Adjusting the biaxial strain in the (11-20) plane to reach a required mean nearest-neighbour distance of Zr3Al3C5 (P6_3/mmc)

A mean nearest-neighbour distance of 2.115 Å, within 0.003 Å, is targeted for Zr3Al3C5 (P6_3/mmc) by varying the biaxial strain in the (11-20) plane. All runs were made in UPET with PET-OMat-S. Runs can only be performed at the following settings: -3.6, -2.4, -1.2 and 0 %.

A first calculation was made at 0 %, giving 2.150 Å. The value so far is too high. Since stretching a crystal usually moves its atoms apart, the next run uses −1.2 %, which gives 2.131 Å. The linear estimate based on the last two points is about −2.2 %. Since −2.4 % is the nearest setting that can be used, it was run next and yields 2.113 Å. That lies within the tolerance, and no further runs were needed.